Search over biaxial strain in its plane for a set film height of ReMo2Se3S3 (single layer)

The question is which biaxial strain in its plane brings the film height of ReMo2Se3S3 (single layer) to 3.314 Å, within 0.004 Å. Calculations with r2SCAN in VASP answer it. The available settings are -1.5, -0.75, 0, +0.75 and +1.5 %. No others can be run.

At 0 %, the first result is 3.335 Å. The value exceeds the target. One run cannot show which way to go. A second run at -0.75 % gives 3.356 Å. A straight line through the last two runs reaches the target near +0.75 %. The nearest available setting is +0.75 %. It gives 3.316 Å. This is close enough to 3.314 Å. The search is complete.